## Finding the share of La replaced by Y that gives LaS (rock salt) the wanted longitudinal speed of sound

Using PBEsol in VASP 6.6.1, I search for the share of La replaced by Y at which the longitudinal speed of sound of LaS (rock salt) equals 5.827 km/s, within 0.040 km/s. The settings at which I am able to carry out runs are 0, 25, 50, 75 and 100 %.

A run at 50 % comes first, and it yields 5.356 km/s. That is too low, and a single run does not tell me which way to go, so I make a second run at 0 %. It gives 5.077 km/s. Since the last step took me further from the target, the next run is at 100 %, on the other side. It yields 5.819 km/s. With this I have reached 5.827 km/s within the tolerance, after three runs in all.